### Finding the pressure that gives TiWCN (R3m) a chosen density

This search looks for the pressure at which the density of TiWCN (R3m) equals 10.83 g/cm³, to within 0.02 g/cm³. All runs are done with PET-OMAD-S in UPET. A run can be set up at 0, 3, 6 and 12 GPa, but not at any other setting.

The first setting is 3 GPa, and it gives 10.95 g/cm³.

The current result is too high, and pressure raises the density. The search therefore continues with 0 GPa, which gives 10.84 g/cm³. That lies within the tolerance around the target of 10.83 g/cm³. The search stops here.